The question here is which pressure brings the minimum direct gap of ScAlIn2O6 (R3) to 3.28 eV within 0.02 eV, and we address it with PBEsol in VASP 6.6.1. Only the settings 0, 5, 10 and 15 GPa were available for the calculations, and any answer must be drawn from them.

A first calculation at 0 GPa gives 2.97 eV.

With the first run at a limit of the range and its value too low, the search could move in one direction only. It turned next to 5 GPa, and the result was 3.14 eV.

Drawing a straight line through the last two results places the target near 9.1 GPa. The run at 10 GPa, the nearest possible setting, gives 3.29 eV.

The result falls within the tolerance, which ends the search after three runs.